**Picking a crystal by its mean nearest-neighbour distance: a look at crystals that contain selenium**

Which of 12 crystals that contain selenium has a mean nearest-neighbour distance of 2.47 Å, within 0.02 Å? To find out, we calculate the mean nearest-neighbour distance with vdW-DF-C09 in SIESTA, one candidate at a time.

To guide the search, the mean atomic mass of each candidate is listed below:

```
candidate          mean atomic mass (u)
NiGeP2Se6 (C2)                    66.71
InSbTe2Se (R3m)                  114.15
MgZnCd2Se4 (Cm)                   78.80
GaIn2Se4 (P3m1)                   87.89
Sc2Ge2Se5 (P-3m1)                 70.00
GaSb3Te2SeS3 (Cm)                 86.54
LiBiSe2 (R-3m)                    93.47
LaCuSeO (P4/nmm)                  74.36
InSe (I4/mcm)                     96.90
NiAsSe (Immm)                     70.86
ReWSe2S2 (P3m1)                   98.69
Sn3Se2S4 (C2/m)                   71.37
```

The choice is guided by a pattern seen earlier in crystals that contain selenium. Those whose mean atomic mass is higher mostly have a larger mean nearest-neighbour distance.

The search begins with NiGeP2Se6, giving 2.34 Å. That falls short of the target, which points to a higher mean atomic mass. The choice is MgZnCd2Se4, with a mean atomic mass of 78.80 u, and it comes out at 2.54 Å. The last two results, joined by a straight line, reach the target at a mean atomic mass of about 74.57 u. Among the remaining crystals, LaCuSeO is nearest with 74.36 u, giving 2.45 Å. That matches the target of 2.47 Å, so this crystal is the one the search was after.